The aim is to find the biaxial strain in the (001) plane at which SnSiO4 (Cmmm) has a volume per atom of 9.681 Å³, within 0.020 Å³. Method: PBEsol in the unnamed code. Calculations can be done at -3, -2, -1 and 0 % and at no other setting.

The search starts at 0 %, with a result of 9.926 Å³. The current value is too high. It is known that stretching a crystal usually gives it more volume. This points to -1 %, and the run there gives 9.796 Å³. The last two results, joined by a straight line, hit the target at about -1.9 %. A run at -2 %, the nearest setting, gives 9.671 Å³. The result lies within the tolerance, so no further run is needed.

For reference, the runs above are listed here in the order they were done.

\begin{tabular}{lr}
\hline
strain (\%) & volume per atom (Å³) \\
\hline
0 & 9.926 \\
-1 & 9.796 \\
-2 & 9.671 \\
\hline
\end{tabular}